### Which of the elemental crystals has the wanted elastic constant C44

An elastic constant C44 of 72 GPa, within 2 GPa, is wanted from one of 8 elemental crystals. Calculations with vdW-DF2 in SIESTA 5.4.2 test the candidates one after another. Each candidate's mean nearest-neighbour distance, taken from earlier calculations:

<table>
<tr><th>candidate</th><th>mean nearest-neighbour distance (Å)</th></tr>
<tr><td>W (bcc)</td><td>2.8044</td></tr>
<tr><td>Sr (bcc)</td><td>4.0470</td></tr>
<tr><td>Si (diamond)</td><td>2.4141</td></tr>
<tr><td>Li (fcc)</td><td>3.0033</td></tr>
<tr><td>Ta (bcc)</td><td>2.9154</td></tr>
<tr><td>Mg (bcc)</td><td>3.0870</td></tr>
<tr><td>Mg (hcp)</td><td>3.1788</td></tr>
<tr><td>Sr (fcc)</td><td>4.1426</td></tr>
</table>

For elemental crystals, earlier results show that a larger mean nearest-neighbour distance mostly goes with a lower elastic constant C44. This guides the choice.

Sr (bcc) is tried first. Its elastic constant C44 is 17 GPa. This lies below the target. We move to a smaller mean nearest-neighbour distance and pick Mg (hcp) (3.1788 Å). It gives 20 GPa. That is too low. So we take a crystal with a smaller mean nearest-neighbour distance: Si, at 2.4141 Å. It gives 73 GPa. This is the crystal we looked for.